**Effect of pressure on the change in volume per atom of WGeO5 (I4mm)**

Target: a change in volume per atom of -2.1 % for WGeO5 (I4mm), within 0.1 %. Setting varied: pressure. Method: PBEsol in ABINIT 10.8.3. Values are available at 1.5, 3, 4.5 and 6 GPa. Other settings have no entries.

We start at 6 GPa. This gives -4.1 %.

At the end setting of the first run, the value was too low. So the search can only move one way. 3 GPa comes next, with a result of -2.1 %. The result is within the tolerance, so no further run is needed.